## Search over biaxial strain in the (001) plane for a target volume per atom of GaHO2 (Pmn2_1)

To find the biaxial strain in the (001) plane giving GaHO2 (Pmn2_1) a volume per atom of 7.87 Å³ (tolerance 0.02 Å³), a series of r2SCAN calculations was run in the unnamed code. Calculations are available only at the following settings: -1, 0, +1 and +2 %.

A first calculation at -1 % yields 7.77 Å³. The current result is too low. Since stretching a crystal usually gives it more volume, the next run uses +1 %, on the side this indicates. It gives 7.99 Å³. The linear estimate is -0.1 %. The next run is therefore at 0 %, and it gives 7.88 Å³. This is within the tolerance, and the search ends.